The task was to find the biaxial strain in the (001) plane at which the minimum direct gap of Ba3Zr2S7 (I4/mmm) reached 0.727 eV, within 0.004 eV. This was answered with calculations using PBEsol in VASP 6.6.1. Before these calculations, the structures were relaxed with PBE. Runs could be carried out only at -2.4, -1.6, -0.8 and 0 %.

Starting at -2.4 %, the calculation returned 0.648 eV.
The opening run sat at one end of the range of settings, and its result was too low. That left settings on one side only, and the run at -0.8 % that followed gave 0.714 eV.
The last step went the right way but not far enough, so the next run was made further on, at 0 %. It gave 0.736 eV.
The search ended without a match. Between -0.8 % and 0 %, which are neighbours among the available settings, the result crossed 0.727 eV, yet neither value was close enough. Of the two, 0 % was closer with 0.736 eV. Interpolating linearly gave an estimate of about -0.33 %.